At which number of layers does the electron affinity of MoSe2 (P6_3/mmc) reach 3.3 eV, within 0.1 eV? This is answered by calculations with HSE06@PBE in GPAW. The structures were not relaxed with the method used here but were obtained earlier with PBE+D3(BJ). The setting can take only the values 1, 2, 3 and 5 layers, and each run uses one of these.

The first run, at 5 layers, gives 3.8 eV. An extreme setting was used first, and the value it produced is above the target. Because no setting lies further out, the search proceeds inward to 3 layers, which gives 3.7 eV. The value moved toward the target without reaching it, so we continue to 2 layers. The result is 3.6 eV. Since the last step did not go far enough, the search proceeds to 1 layer, where the result is 3.3 eV. This is within the tolerance, so the search ends.